**Mean nearest-neighbour distance of HfTiMo2 (P2/m) as a function of strain along [010] under uniaxial stress**

This section determines the strain along [010] under uniaxial stress at which HfTiMo2 (P2/m) has a mean nearest-neighbour distance of 2.661 Å, within 0.002 Å, using PBEsol in VASP. For this search, the permitted settings are -1.6, -0.8, 0, +0.8 and +1.6 % and no others.

A first run at 0 % results in 2.684 Å. It is known that stretching a crystal usually moves its atoms apart. As the current value is too high, the next setting is −0.8 %, and it gives 2.673 Å. From a linear estimate through the last two runs, the target lies at about −1.67 %. The closest setting, −1.6 %, gives 2.662 Å. This lies within the tolerance, and the search ends here.